The task is to find the biaxial strain in its plane that brings the minimum direct gap of GeSb2Te4 (single layer) to 0.563 eV, within 0.005 eV. Each run is a calculation with LDA in FLEUR. The crystal structures were relaxed beforehand with PBE. The calculations are limited to the settings -2, -1, 0 and +1 %.

At 0 %, the calculation gives 0.532 eV. The result is below the target. To learn which way the value moves, we run at -2 %. This gives 0.595 eV.

From the last two points, a straight line predicts the target at roughly -1.0 %. We choose -1 %, which is closest. The result is 0.560 eV. The result agrees with the target 0.563 eV within the tolerance. We stop after three runs.